Calculations with PBE in VASP 6.6.1 are used to find the biaxial strain in the (0001) plane that gives Ga4SeS3 (P3m1) a band gap of 1.473 eV, with a tolerance of 0.030 eV. All structures used here had previously been relaxed with PBE+D3(BJ). Runs are available at -0.75, 0, +0.75 and +1.5 % and at no intermediate or further settings.

At 0 %, the first calculation gives 1.325 eV. Because the value is too low and one point does not give the direction, the next run is at +0.75 %. The result is 1.154 eV. From the last two runs, a linear estimate gives roughly -0.65 %. The next run is therefore at -0.75 %, the nearest possible setting, and gives 1.489 eV. Since this is close enough to 1.473 eV, the search is complete.

The table below lists all runs described above in the order in which they were carried out.

| strain (%) | band gap (eV) |
|---|---|
| 0 | 1.325 |
| 0.75 | 1.154 |
| -0.75 | 1.489 |